## Finding a crystal with a chosen band gap among crystals that contain aluminium

Which of 12 crystals that contain aluminium has a band gap of 1.179 eV, within 0.100 eV? We calculate the band gap for one candidate at a time. Each run uses PBE in ABINIT 10.8.3. The crystal structures were relaxed beforehand with PBEsol.

For all candidates, the mean atomic mass is known in advance. It is listed below.

| candidate | structure | mean atomic mass (u) |
|---|---|---|
| AlIn3P4 | Cm | 62 |
| KAlO2 | Fd-3m | 25 |
| YScAl2N4 | Pmmm | 30 |
| ScZnAlO4 | R3m | 29 |
| AlAg | R-3m | 67 |
| AlAgAs2P2 | C2 | 58 |
| Ti2Al3Co | P4mm | 39 |
| AlP | zinc blende | 29 |
| Sr2TaAlO6 | P4/mmm | 48 |
| Al2S3 | Cc | 30 |
| TiAlCu | I4mm | 46 |
| TaAl | CsCl type | 104 |

For crystals that contain aluminium, earlier results link two properties. A higher mean atomic mass mostly comes with a smaller band gap. We pick candidates with this in mind. We start with TaAl. The result is 0.000 eV. This is too low. So we pick a crystal with a lower mean atomic mass: AlIn3P4, with 62 u. It gives 1.148 eV. The result is close enough to the target. This crystal is the answer.